CoPd3Si3Ge (Pm): finding the pressure that gives a chosen lattice parameter a

This section determines the pressure at which CoPd3Si3Ge (Pm) attains a lattice parameter a of 5.5801 Å, with a tolerance of 0.0030 Å. All runs use PBE in GPAW 26.7.0. Only the settings 0, 2, 4 and 8 GPa can be computed.

We begin at 0 GPa. The result is 5.6110 Å. At this stage the value is too high. Because pressure usually shortens the lattice parameters, the search moves to 4 GPa. The result is 5.5783 Å. This lies within the tolerance. The search ends here.